**Tuning ZrPt4MoSi6 (Pm) to a target uniaxial stress by way of the strain along [001] under uniaxial stress**

Target: a uniaxial stress of 1.289 GPa for ZrPt4MoSi6 (Pm), within 0.300 GPa, to be reached by adjusting the strain along [001] under uniaxial stress. Runs use PET-OMat-S in UPET 0.3.1. Possible settings: -1.5, -0.75, +0.75 and +1.5 % only.

Starting at -1.5 %: -2.706 GPa.

Next run: +0.75 %, chosen because the value is too low and more stretching needs more tensile stress. It gives 1.324 GPa. Close enough to 1.289 GPa, and the search stops here.